## NbGe2 (I4/mmm): setting density of states near the Fermi level by thickness of a film with (001) faces

This search looks for the thickness of a film with (001) faces at which the density of states near the Fermi level of NbGe2 (I4/mmm) comes to 0.696 states/eV per atom, to within 0.020 states/eV per atom. PBEsol calculations, run in GPAW. The available settings are 4.2, 8.5, 12.7 and 17 Å, and no others can be run.

The starting run, at 8.5 Å, yields 0.384 states/eV per atom.
Too low, and the direction is not yet known. Second run at 4.2 Å: 0.708 states/eV per atom.
The target is met within tolerance after two runs. No further runs.